Of 10 crystals of space group R3m, one with an elastic constant C13 of 37 GPa, within 1 GPa, is sought. Each candidate is calculated in turn with RPBE in SIESTA.

The mean nearest-neighbour distance of each candidate is known from earlier calculations:

```
candidate     mean nearest-neighbour distance (Å)
ZnCdSeS                                    2.4638
MgSnAs2                                    2.6577
Cd2TeS                                     2.6830
CsLaNF                                     2.7217
Mg2TeS                                     2.6006
ZnHgSeS                                    2.4663
MgHgTeSe                                   2.7226
Li3GaIn                                    2.7968
Mg2Zn3Cd2Se7                               2.5718
MgZnSeS                                    2.4498
```

The choice is guided by earlier results for crystals of space group R3m, in which those with a larger mean nearest-neighbour distance mostly have a lower elastic constant C13.

For Cd2TeS, the first candidate, the elastic constant C13 is 24 GPa.

Too low. Next candidate, smaller in mean nearest-neighbour distance: ZnHgSeS (2.4663 Å), with 37 GPa.

The target is 37 GPa, and this crystal meets it. Total: two runs.